Which of 11 crystals of three elements has an effective electron mass of 0.33 mₑ, within 0.02 mₑ? The effective electron mass is calculated one candidate at a time with PBE+D3 in SIESTA.

The table below lists the band gap of each candidate from earlier calculations.

| candidate | structure | band gap (eV) |
|---|---|---|
| Rb4ClF3 | Pm-3m | 5.023 |
| HgPbSe2 | P3m1 | 0.556 |
| Al5P4N | Imm2 | 0.562 |
| BaClF | P4/nmm | 5.869 |
| Mg2SnO4 | Imma | 2.287 |
| GaInP2 | Cm | 0.989 |
| ZnSnO3 | Pnma | 0.886 |
| AlGa4As5 | I-4 | 0.661 |
| LaBO3 | P2_1/m | 4.210 |
| Mg3ZnSe4 | Cm | 2.245 |
| Zn3CdP8 | C222 | 0.739 |

The choice is guided by earlier results for crystals of three elements. In these, the effective electron mass is mostly larger where the band gap is larger.

A first calculation on GaInP2 gives 0.08 mₑ. The value is below the target, so we pick a larger band gap. Mg3ZnSe4 has 2.245 eV and gives 0.17 mₑ. A straight line through the last two results puts the target at a band gap of about 4.478 eV. Of those left, LaBO3 is nearest, with 4.210 eV. It gives 2.72 mₑ. A linear estimate from the last two results gives a band gap of about 2.368 eV. The closest remaining candidate is Mg2SnO4 (2.287 eV), which gives 0.29 mₑ. Result: none found. The search rule and the data collected place the band gap of the wanted crystal between 2.287 eV and 4.210 eV. Every candidate not yet tried lies outside this range. The closest value was Mg2SnO4's, at 0.29 mₑ.